At which biaxial strain in the (001) plane does the density of Sr2MgWO6 (I4/m) reach 6.257 g/cm³, within 0.010 g/cm³? We answer this with calculations using revPBE+SOC in the unnamed code. Only a fixed set of settings is available. These are -3, -2, -1 and 0 %.

A first run at 0 % gives 6.119 g/cm³. So far the result is too low. Since stretching a crystal usually lowers its density, we move to -1 %. The result is 6.192 g/cm³. The last two runs give a linear estimate of about -1.9 %. The nearest available setting is -2 %. There we get 6.264 g/cm³. This value is close enough to the target. No further runs are needed.

All runs just described are gathered in the table below. Read it from top to bottom to follow the order of the work.

```
strain (%),density (g/cm³)
0,6.119
-1,6.192
-2,6.264
```